HfMoAs4 (Cm): setting the mean nearest-neighbour distance by means of the thickness of a film with (010) faces

To determine the thickness of a film with (010) faces at which HfMoAs4 (Cm) attains a mean nearest-neighbour distance of 2.567 Å, within 0.002 Å, a series of MACE-MPA-0 calculations was carried out in MACE. Calculations are available only at 5, 6.7, 8.4 and 10.1 Å, so the search is confined to these settings.

The first calculation, at 5 Å, gives 2.517 Å.

With the first run placed at one end of the range of settings and its result too low, the remaining candidates all lay on one side, and the following run, at 6.7 Å, gave 2.550 Å.

Since the change was in the right direction but too small, a run at 8.4 Å follows, which gives 2.561 Å.

Continuing in the same direction, the calculation at 10.1 Å gives 2.566 Å.

This lies within the tolerance, and the search ended there.

All runs mentioned in the preceding account are summarized below in their original order.

| thickness (Å) | mean nearest-neighbour distance (Å) |
|---|---|
| 5 | 2.517 |
| 6.7 | 2.550 |
| 8.4 | 2.561 |
| 10.1 | 2.566 |